The search described below seeks the biaxial strain in the (001) plane at which Si (diamond) has a volume per atom of 19.98 Å³, within 0.05 Å³, with every run done with PET-MAD-S 1.6 in UPET. Runs are available at -2, -1, 0, +1 and +2 % and at no other settings, which means the setting in question can only be one of these.

The first run, at 0 %, gives 20.18 Å³. It is known that stretching a crystal usually gives it more volume. With the current value too high, this pointed the search toward −2 %, and the run there gave 19.71 Å³. A linear estimate from the last two results places the target near −0.9 %. The closest setting available is −1 %, where the value is 19.95 Å³. The run at −1 %, with 19.95 Å³, meets the target of 19.98 Å³, and the search ends after three runs.

The table below lists every run described above, in the order in which it was carried out.

| strain (%) | volume per atom (Å³) |
|---|---|
| 0 | 20.18 |
| −2 | 19.71 |
| −1 | 19.95 |